The aim is to find the biaxial strain in the (0001) plane at which Co (hcp) has a density of 9.308 g/cm³, to within 0.020 g/cm³. Calculations use PBEsol in VASP. The choice of setting is limited to -1.2, 0, +1.2 and +2.4 %.

At 0 %, the first run gives 9.472 g/cm³. The current result is too high. It is known that stretching a crystal usually lowers its density. This points to +2.4 %, which gives 9.152 g/cm³. Drawing a straight line through the last two results gives about +1.2 %. At +1.2 %, the nearest setting, the result is 9.310 g/cm³. The target is met within the tolerance, and the search is complete.